The question was which of 9 crystals of space group Immm that contain chlorine had a formation energy of -0.303 eV/atom, within 0.060 eV/atom. We calculated the formation energy one candidate at a time, with PET-OMat-S in UPET. Earlier calculations had already given us the mean nearest-neighbour distance of all the candidates. They are listed here.

| candidate | mean nearest-neighbour distance (Å) |
|---|---|
| Na4AgCl5 | 2.83 |
| Na5Br2Cl3 | 2.87 |
| Cu5Br2Cl3 | 2.56 |
| Ag3BrCl2 | 2.80 |
| Li4AgCl5 | 2.56 |
| Ca2Hf2SnCl5 | 2.72 |
| Au3BrCl2 | 2.65 |
| K4AgCl5 | 3.03 |
| Rb4AgCl5 | 3.13 |

Earlier results for crystals of space group Immm that contain chlorine showed that those with a larger mean nearest-neighbour distance mostly had a lower formation energy. We used that to guide the choice.

Our first calculation was for Rb4AgCl5 and gave a formation energy of -1.750 eV/atom.

With the result below the target, we chose Ca2Hf2SnCl5, which had a smaller mean nearest-neighbour distance at 2.72 Å, and got -1.450 eV/atom.

That was too low, so the next crystal had a smaller mean nearest-neighbour distance. It was Cu5Br2Cl3, with 2.56 Å, and it gave -0.281 eV/atom.

So this crystal was the one, and the search ended.